Finding the biaxial strain in the (0001) plane at which Cr4AlSnC2 (P-6m2) reaches a chosen maximum atomic spin moment

Using GPAW 26.7.0 with PBEsol, several runs were made to find the biaxial strain in the (0001) plane at which Cr4AlSnC2 (P-6m2) has a maximum atomic spin moment of 0.42 μB, allowing a difference of 0.01 μB. Calculations can only be carried out at the following settings: -2.4, -1.2, 0 and +1.2 %.

The value at 0 %, the first setting tried, is 0.50 μB. The value is above the target. Since a single run does not show the direction, a second run at +1.2 % is needed, and it gives 0.59 μB. A straight line through the last two runs reaches the target at about -1.1 %. The nearest setting available is -1.2 %, which gives 0.42 μB. The result is within the tolerance, so the search is complete after three runs.